Among 12 crystals of space group R-3m that contain nitrogen, we look for one whose density is 3.7 g/cm³, to within 0.2 g/cm³. Each candidate is calculated in turn with PET-OMat-S, using UPET.

For every candidate the mean atomic mass is already known, and the table below lists it.

| candidate | mean atomic mass (u) |
|---|---|
| Li7Ag2N3 | 25.5 |
| Sc3GaN4 | 32.6 |
| Y2Sc3N5 | 38.3 |
| Y2CN | 51.0 |
| Hf5SiN8 | 73.8 |
| Sc7AlN8 | 28.4 |
| Hf3TaN4 | 96.6 |
| Ti7CN6 | 30.8 |
| In3BN4 | 51.4 |
| CrMoN2 | 44.0 |
| Ti3V2CN4 | 31.4 |
| Sc3In2N5 | 43.5 |

Earlier results for crystals of space group R-3m that contain nitrogen show that those with a higher mean atomic mass mostly have a higher density. This guides the choice of the next candidate.

We begin with Hf3TaN4 and obtain 14.1 g/cm³. To bring the value down, we move to a lower mean atomic mass and take Li7Ag2N3, at 25.5 u. The calculation gives 3.6 g/cm³. With this, the crystal that matches the target of 3.7 g/cm³ has been found.